### Selecting among crystals of space group Pmmm by maximum zone-centre phonon frequency without LO shift

The goal is a maximum zone-centre phonon frequency without LO shift of 832 cm⁻¹, within 30 cm⁻¹, and the candidates are 14 crystals of space group Pmmm. Calculations with PBEsol in the unnamed code are done for one candidate at a time. For each candidate, the mean nearest-neighbour distance has been calculated before. These values are collected in the table below.

```
candidate    mean nearest-neighbour distance (Å)
Ca3GeSe4                                    2.88
MgAl3B8                                     1.95
NiAuPd4Sn2                                  2.77
Ca3PbSe4                                    2.95
ScCrH2                                      1.81
MnAlNiAu                                    2.66
NiCuPd4Sn2                                  2.68
TiTaCu2                                     2.67
ZrHf3N4                                     2.24
Mn3In2Re3C2                                 2.16
Si3GeO8                                     1.79
NiAgPd4Sn2                                  2.76
MnGaNiRh                                    2.54
Hf2TaNbSi4                                  2.62
```

Among crystals of space group Pmmm, a larger mean nearest-neighbour distance has mostly gone together with a lower maximum zone-centre phonon frequency without LO shift in earlier results, and the search uses this to choose the next candidate. The search begins with MnGaNiRh. Its maximum zone-centre phonon frequency without LO shift is 270 cm⁻¹. The result is below the target. We therefore move to a crystal with a smaller mean nearest-neighbour distance, namely MgAl3B8 (1.95 Å), which gives 962 cm⁻¹. A straight line through the last two results puts the target at a mean nearest-neighbour distance of about 2.06 Å. Of the candidates left, Mn3In2Re3C2 comes nearest, at 2.16 Å, and it gives 832 cm⁻¹. The result lies within the tolerance, which makes this the crystal the search set out to find.